This part concerns TaNbO5 (Pmn2_1). Using optB88-vdW calculations in Quantum ESPRESSO 7.5, I search for the biaxial strain in the (001) plane at which its minimum direct gap is 2.692 eV, give or take 0.020 eV. The starting point was a set of structures relaxed earlier with PBEsol. Runs are possible only at -3, -1.5, 0, +1.5 and +3 %, so the answer has to come from these settings.

At 0 % I get 2.825 eV. The value is too high so far. With only one point the direction is unknown, so next I calculated at +1.5 % and got 2.974 eV. Fitting a line to the last two runs puts the target at about -1.3 %, so I went to -1.5 % as the nearest setting. It gives 2.705 eV. This result lies within the tolerance, and I ended the search at this point.